We look for a crystal among 13 films that contain aluminium whose band gap is 2.417 eV, to within 0.060 eV. Each candidate is calculated separately with PBE, using VASP. Earlier calculations already give the mean nearest-neighbour distance for every candidate. These values are collected in the following table.

```
candidate           crystal structure                     film  mean nearest-neighbour distance (Å)
GaAl3N4(11-20)                   R-3m                    4.4 Å                                 2.00
AlB2P3(11-20)                    P3m1                    3.4 Å                                 1.94
AlGaO3(10-11)                     R-3                    4.1 Å                                 1.85
AlGaSbAs(11-20)                   R3m                    8.4 Å                                 2.52
Al3Ga2SbAs4(11-20)                R3m                    8.2 Å                                 2.49
Al3Pd2(0001)                    P-3m1                   20.9 Å                                 2.55
InAlSb2(11-20)                    R3m                    9.1 Å                                 2.73
Ti2Al3Ir(010)                       –  12 Å, Ir at the surface                                 2.69
Al3Ni2(0001)                    P-3m1                   14.8 Å                                 2.44
MgAl2C2(10-11)                  P-3m1                    7.9 Å                                 2.08
AlNiCu2(11-20)                   P3m1                    8.0 Å                                 2.43
Al2Pt(110)               antifluorite                   12.6 Å                                 2.54
AlGa5P6(010)                       Cm                   17.5 Å                                 2.37
```

Earlier results for films that contain aluminium show that those with a larger mean nearest-neighbour distance mostly have a smaller band gap. This guides the choice of the next candidate.

For Al3Ga2SbAs4(11-20), the first candidate, the band gap is 0.976 eV. We are below the target and go to a smaller mean nearest-neighbour distance: the calculation for AlB2P3(11-20), with a mean nearest-neighbour distance of 1.94 Å, yields 1.526 eV. Too low. The next candidate should have a smaller mean nearest-neighbour distance, so we take AlGaO3(10-11), whose mean nearest-neighbour distance is 1.85 Å. Result: 2.399 eV. This value matches the target of 2.417 eV, so the crystal is the one sought, and we stop here.